The biaxial strain in the (0001) plane giving AlGa3InP5 (R3m) a volume per atom of 21.909 Å³ (within 0.040 Å³) is sought. Each run uses PET-OMat-S in UPET 0.3.1. Runs are available only at 0, +0.75, +1.5 and +2.25 %.

Run 1, at +1.5 %: 22.440 Å³. +0.75 % was chosen next because stretching a crystal usually gives it more volume and the value so far is too high. It gives 22.184 Å³. Estimate by straight line: -0.06 %. Next run at 0 %: 21.931 Å³. The result is close enough to 21.909 Å³. Search ends.

The runs so far are listed below in chronological order.

| strain (%) | volume per atom (Å³) |
|---|---|
| 1.5 | 22.440 |
| 0.75 | 22.184 |
| 0 | 21.931 |